# Finding the biaxial strain in the (0001) plane that gives BaO (NiAs type) a chosen volume per atom

At which biaxial strain in the (0001) plane does the volume per atom of BaO (NiAs type) reach 21.30 Å³, within 0.03 Å³? Calculations with MACE-MPA-0 in MACE answer this. Calculations are available only at the following settings: -1, -0.5, 0, +0.5 and +1 %.

A first run at 0 % yields 21.63 Å³.

The value so far is too high. Since stretching a crystal usually gives it more volume, the next setting should lie on the side this indicates, so we try -0.5 %. It gives 21.46 Å³.

If we draw a straight line through the last two results, it meets the target near -0.97 %. We run at -1 %, the closest setting available, and obtain 21.30 Å³.

This is within the tolerance of the target, so the search ends here.